### Finding the pressure that gives LaAl2BiO6 (P4_2/mcm) a target lattice parameter a

We look for the pressure at which LaAl2BiO6 (P4_2/mcm) has a lattice parameter a of 5.2934 Å, within 0.0070 Å, and run PET-OMAD-S calculations in UPET to find it. A run is possible at 0, 4, 8, 12 and 16 GPa, and at no setting in between or beyond.

At 0 GPa, the first calculation yields 5.3310 Å.

Because the value is too high and pressure usually shortens the lattice parameters, the search chooses 4 GPa next. That run returns 5.2940 Å. The target, 5.2934 Å, is reached within the tolerance, and the search stops.